Goal: the biaxial strain in the (001) plane where ZnTe (zinc blende)'s volume per atom comes to 28.27 Å³, within 0.03 Å³. Calculations are done with Stillinger-Weber in LAMMPS 22 Jul 2025. The available settings are -1, -0.5, 0, +0.5 and +1 %, and no others.

At 0 %, the first run gives 28.39 Å³. So far the value is too high. Since stretching a crystal usually gives it more volume, we move to -1 %. The result is 28.13 Å³.

From the last two runs, a straight line puts the target at about -0.46 %. The nearest setting is -0.5 %. There we get 28.26 Å³. The value lies within the tolerance, so we stop.

The runs are collected in the following table, in the order they were made.

```
strain (%)	volume per atom (Å³)
0	28.39
-1	28.13
-0.5	28.26
```